Calculations with PBE0@PBE in GPAW 26.7.0 are used to search 13 crystals that contain gallium. The target is a minimum direct gap of 2.20 eV, with a tolerance of 0.08 eV. One candidate is calculated at a time. The geometries were not relaxed with the same method. They had been relaxed with PBE+D3(BJ) in advance.

The mean atomic mass requires no new calculation. The table shows it for every candidate.

```
candidate   structure  mean atomic mass (u)
GaIn3S4          P3m1                  67.8
GaInS2          P-3m1                  62.2
AlGaO3            R3m                  28.9
Ga3InTe4         P3m1                 104.3
GaInSeS            Cm                  73.9
Ga3InSe2S2       P3m1                  68.3
GaAsP2             Cm                  51.6
GaIn3Se3S          Pm                  85.4
Ga2TeSe         P-6m2                  86.5
GaB3P2N2         Imm2                  24.0
Ga4TeSe2S        P2/m                  74.6
GaS          P6_3/mmc                  50.9
AlGa2B3P6        Amm2                  32.1
```

Earlier results suggest a rule that holds for crystals that contain gallium. Where the mean atomic mass is higher, the minimum direct gap is mostly smaller. We follow this rule in choosing candidates.

The first candidate is GaB3P2N2. Its minimum direct gap comes out as 3.31 eV. The value is too high. A higher mean atomic mass is called for, so GaAsP2 comes next (51.6 u). The result is 1.35 eV. Drawing a straight line through the last two points, we expect the target at a mean atomic mass of roughly 39.6 u. We take AlGa2B3P6 (32.1 u), the nearest remaining. The result is 2.17 eV. This crystal meets the requirement, and the search ends.